A target minimum direct gap among crystals of space group C222_1

The aim is to find, among 14 crystals of space group C222_1, a crystal whose minimum direct gap is 1.169 eV within 0.200 eV. Each candidate is calculated in turn with PBEsol in VASP. Earlier calculations give the mean nearest-neighbour distance of each candidate, as listed below.

```
candidate  mean nearest-neighbour distance (Å)
Li2HgGeO4                                 1.87
Lu3TaO7                                   2.07
SiS2                                      2.13
SiSe2                                     2.29
GeO2                                      1.74
Ga2InN3                                   1.99
Li2BeSiO4                                 1.71
SnSiO4                                    1.69
Na2ZnGeO4                                 1.92
CO2                                       1.38
Ga2InP3                                   2.39
CsCuBr3                                   2.64
TaAl3O7                                   1.88
La3TaO7                                   2.15
```

Within crystals of space group C222_1, mean nearest-neighbour distance and minimum direct gap mostly move in opposite directions in earlier results, with a larger mean nearest-neighbour distance giving a smaller minimum direct gap. This guides which candidate comes next. First up is Li2BeSiO4, with a result of 5.653 eV. That lies above the target. Choosing a larger mean nearest-neighbour distance leads to CsCuBr3, at 2.64 Å, which gives 0.411 eV. A straight line through the last two results puts the target at a mean nearest-neighbour distance of about 2.51 Å. Of those left, Ga2InP3 comes nearest (2.39 Å), and it gives 1.235 eV. This crystal is the one that was looked for, so the search ends here.